Exercise: at which biaxial strain in the (0001) plane does the Fermi velocity of CoCuPt (P3m1) reach 3.183 ×10⁵ m/s, within 0.030 ×10⁵ m/s? We answer this with PBE calculations in VASP 6.6.1. Consider only 0, +1.5, +3 and +4.5 %, since runs at any other setting are not possible here.

We begin at 0 % and obtain 3.524 ×10⁵ m/s. The first value is too high, and it was obtained at an end of the range. Only one direction is left. Setting +1.5 % gives 3.355 ×10⁵ m/s. From the last two runs, a linear estimate gives +3.0 %. The run at the nearest setting, +3 %, yields 3.176 ×10⁵ m/s. The result is within the tolerance of the target value, so no further run is needed. The search took three runs.

The complete sequence of runs is summarized below.

| strain (%) | mean Fermi velocity (×10⁵ m/s) |
|---|---|
| 0 | 3.524 |
| 1.5 | 3.355 |
| 3 | 3.176 |